Finding the strain along [0001] under uniaxial stress that gives GeC (P6_3mc) a chosen minimum direct gap

Task: find the strain along [0001] under uniaxial stress at which GeC (P6_3mc) has a minimum direct gap of 4.331 eV, give or take 0.040 eV. Each run uses evGW@r2SCAN in VASP. The structures were relaxed beforehand with r2SCAN. Only a fixed set of settings is allowed: -4.5, -3, -1.5 and 0 %.

A first calculation at -3 % gives 4.092 eV. This falls short of the target. One result alone does not show the direction, so the next run is at -1.5 %. It returns 4.355 eV. This is within the tolerance, so the search ends.